We look for the biaxial strain in the (010) plane that brings the density of Al2GaInSbAsP2 (Cm) to 4.36 g/cm³, allowing a deviation of 0.01 g/cm³. Each run uses r2SCAN in VASP. We are restricted to runs at -3, -2, -1 and 0 %.

A first run is made at 0 %, and it gives 4.25 g/cm³. The value so far is too low. Since stretching a crystal usually lowers its density, the next setting to try is -2 %, which gives 4.36 g/cm³. That result is close enough to 4.36 g/cm³, and the search stops after two runs.